Here the question is at what pressure the mean nearest-neighbour distance of NiPd2PtSi4 (Pm) comes to 2.3678 Å within 0.0010 Å, and it is answered by PBEsol calculations run in VASP. At 0, 1.5, 3, 4.5 and 6 GPa, and at no other setting, runs could be performed.

At 4.5 GPa, the initial value is 2.3590 Å. Because pressure usually brings the atoms closer together, a result that is too low points to 1.5 GPa as the next setting. That run gives 2.3684 Å. That is close enough to 2.3678 Å, and the search concludes after two runs.